Aim: among 11 crystals that contain palladium, find one with an elastic constant C33 of 528.54 GPa, within 7.00 GPa. Candidates are calculated one by one with PET-OMat-S in UPET.

Candidates and their formation energy from prior calculations:

```
candidate   structure  formation energy (eV/atom)
Pd2Ir7          P-31m                      0.0752
Mn2ZnPd        P4/mmm                     -0.0672
InCuPd2        I4/mmm                     -0.4123
CuAuPd2Sn2      P-3m1                     -0.2601
In4CoPd        P4/mmm                     -0.1536
LaCu4Pd           R3m                     -0.2763
PdWSi           P-62m                     -0.1784
CuPd2Sn          P3m1                      0.0033
Mn3Pd           P-6m2                      0.0629
Co2NiPdAs2      P-62m                     -0.1007
Ni2AuPd         I-4m2                      0.0478
```

The choice of candidate relies on earlier results for crystals that contain palladium, in which a higher formation energy mostly came with a higher elastic constant C33.

First candidate: Mn2ZnPd, with an elastic constant C33 of 152.81 GPa. Since the value is below the target, Pd2Ir7 follows, with its higher formation energy of 0.0752 eV/atom. It gives 524.02 GPa. The target was 528.54 GPa, and this crystal meets it. Search stopped after two runs.